I wanted one of 14 crystals with the half-Heusler structure with a volume per atom of 20.942 Å³, within 0.400 Å³. The candidates were calculated one by one with r2SCAN in VASP. Known mean atomic mass for all candidates:

<table>
<tr><th>candidate</th><th>mean atomic mass (u)</th></tr>
<tr><td>HfPdSn</td><td>134.5</td></tr>
<tr><td>PtSiPb</td><td>143.5</td></tr>
<tr><td>LaPtSb</td><td>151.9</td></tr>
<tr><td>TiNiSb</td><td>76.1</td></tr>
<tr><td>YInPd</td><td>103.4</td></tr>
<tr><td>NbCoSb</td><td>91.2</td></tr>
<tr><td>GaInPt</td><td>126.5</td></tr>
<tr><td>NaSrSb</td><td>77.5</td></tr>
<tr><td>IrMoSi</td><td>105.4</td></tr>
<tr><td>LiInSi</td><td>49.9</td></tr>
<tr><td>VNiAs</td><td>61.5</td></tr>
<tr><td>TiCuMo</td><td>69.1</td></tr>
<tr><td>KCuO</td><td>39.5</td></tr>
<tr><td>MnPtSi</td><td>92.7</td></tr>
</table>

The earlier results for crystals with the half-Heusler structure point to a trend: a higher mean atomic mass mostly goes along with a larger volume per atom. That's what guides the choice here. TiCuMo comes first, at 17.942 Å³. That's too low, so next is a crystal with a higher mean atomic mass: NbCoSb, at 91.2 u. It gives 17.438 Å³. NbCoSb went in the opposite direction to what the mean atomic mass suggested, so the mean atomic mass is only a rough guide. Since the result is below the target, I picked a crystal with a higher mean atomic mass, IrMoSi with 105.4 u, and got 16.515 Å³. IrMoSi went in the opposite direction to what the mean atomic mass suggested, so the mean atomic mass is only a rough guide. Since the result is below the target, I picked a crystal with a higher mean atomic mass, HfPdSn with 134.5 u, and got 21.017 Å³. So the answer is HfPdSn, with 21.017 Å³ (20.942 Å³ wanted), found after four runs.